The task is to find the strain along [001] under uniaxial stress at which the effective hole mass of CaC2 (P-1) reaches 2.219 mₑ, within 0.006 mₑ. Calculations with optB86b-vdW in VASP 6.6.1 answer this. Before these calculations, all structures were relaxed with PBEsol. Calculations are available only at -3, -1.5, 0, +1.5 and +3 %.

A first calculation at 0 % yields 2.190 mₑ. The target is higher than this. To learn which way to go, a second run is made at +3 %. It yields 1.505 mₑ. The last change increased the distance to the target. The search switches to −3 %. The result is 2.219 mₑ. The tolerance is met. The search took three runs in total.

All runs are collected in the following table. They appear in the order in which they were carried out.

| strain (%) | hole mass (mₑ) |
|---|---|
| 0 | 2.190 |
| 3 | 1.505 |
| −3 | 2.219 |